At which share of Si replaced by Ge does the band gap of SiO2 (P1) reach 5.1 eV? A deviation of 0.2 eV is allowed. The runs use PBEsol in GPAW. The settings at which a calculation may be performed are restricted to 0, 25, 50, 75 and 100 %.

Start at 100 %. The result is 3.5 eV. The first run used a setting at one end of the range. Its result was too low. Only settings on one side remain. The next run uses 75 %. It gives 3.8 eV. The last step went the right way but not far enough. So the next run is further on, at 50 %. It gives 4.1 eV.

The value moved toward the target. It did not reach it. A run at 25 %, further in the same direction, gives 4.8 eV. The result came closer to the target. The next run moves further, to 0 %. It yields 5.7 eV. Between 0 % and 25 % there is no other setting. The target, 5.1 eV, falls between their results. Neither is close enough. The best result is 4.8 eV, from 25 %. Interpolating linearly gives an estimate of about 17 %.